To find a crystal with an elastic constant C44 of 71 GPa (tolerance 6 GPa) among 14 crystals that contain zirconium, we calculated candidates individually with PET-MAD-S 1.6 in UPET 0.3.1. Below, the candidates are listed together with their formation energy, taken from earlier calculations.

```
candidate            formation energy (eV/atom)
ZrWN2 (P-6)                             -1.0747
ZrMoSi2 (R-3m)                          -0.2756
ZrCd3 (Cu3Au type)                      -0.1447
ZrHf2Ti2N5 (I4/mmm)                     -1.9235
Zr3C2 (P-3m1)                           -0.8802
ZrZn3 (Cu3Au type)                      -0.3216
ZrNbC2 (P4/mmm)                         -0.8546
Zr3HfNb4N8 (P-6m2)                      -1.6575
ZrTi2Nb2N5 (R3m)                        -1.6215
SrZrSb2 (R-3m)                          -1.0031
ZrRh (CsCl type)                        -0.8105
Zr2Hf3N5 (R-3m)                         -1.9393
ZrTi2WC4 (I-4m2)                        -0.7641
ZrSi2C3 (P6_3mc)                        -0.1052
```

Among crystals that contain zirconium, a higher formation energy has mostly gone with a lower elastic constant C44 in earlier results. The search was guided by this relation. With ZrTi2WC4 as the first candidate, the elastic constant C44 is 132 GPa. With the value above the target, we turned to ZrSi2C3, whose formation energy is higher at -0.1052 eV/atom, giving 15 GPa. Assuming a linear relation between the last two points, the target corresponds to a formation energy of roughly -0.4206 eV/atom. Among the candidates left, ZrZn3 is closest at -0.3216 eV/atom, and it yields 72 GPa. The search among crystals stopped here, with the sought crystal identified after three runs.